### Tuning the volume per atom of AlBN2 (P3m1) through the share of Al replaced by Sc

This search looks for the share of Al replaced by Sc that gives AlBN2 (P3m1) a volume per atom of 9.39 Å³, within 0.09 Å³. Each run is a calculation with PBEsol in VASP 6.6.1. Runs were possible at a fixed set of values, namely 0, 33.3, 66.7 and 100 %.

At 33.3 %, the first calculation yields 8.79 Å³. Too low, then. One point alone does not reveal the direction, so the next run is at 100 %. It returns 9.99 Å³.

Drawing a straight line through the last two results points to about 67 %. The closest setting we can use is 66.7 %. It gives 9.38 Å³. This result is close enough to the target of 9.39 Å³. The search is over after three runs.